Finding the strain along [010] under uniaxial stress that gives BiSCl (Pnma) a chosen minimum direct gap

At what strain along [010] under uniaxial stress does the minimum direct gap of BiSCl (Pnma) reach 1.85 eV, to within 0.01 eV? We answer this with calculations using PBE+D3 in SIESTA. We did not relax the structures with the same method: that step had already been done with PBE+D3(BJ). We can carry out runs at 0, +1, +2 and +3 % and at no other settings.

The first run, at +2 %, gives 1.77 eV.

This is too low, and a single run does not tell us which way to go. A second run at +1 % gives 1.81 eV.

A straight line through the last two runs reaches the target at about 0.0 %. The nearest setting available is 0 %, which gives 1.85 eV.

This is within the tolerance, and the search ends here after three runs.